For Ga2In2Se3S (P3m1), what pressure gives a mean nearest-neighbour distance of 2.5087 Å within 0.0009 Å? Calculations with r2SCAN+D3(BJ), done in GPAW, will tell us. Only a fixed set of settings is available for the runs, namely 0, 0.5, 1 and 2 GPa.

At 2 GPa, the starting point, the calculation yields 2.5002 Å. The result so far is too low. Since pressure usually brings the atoms closer together, the next setting should lie on the side that corrects this, so we ran 0.5 GPa, which gave 2.5138 Å. From a linear estimate based on the last two runs, about 1.06 GPa should reach the target. The closest setting available is 1 GPa, giving 2.5091 Å. That is close enough to the target of 2.5087 Å, and no further runs were needed. In total the search took three runs.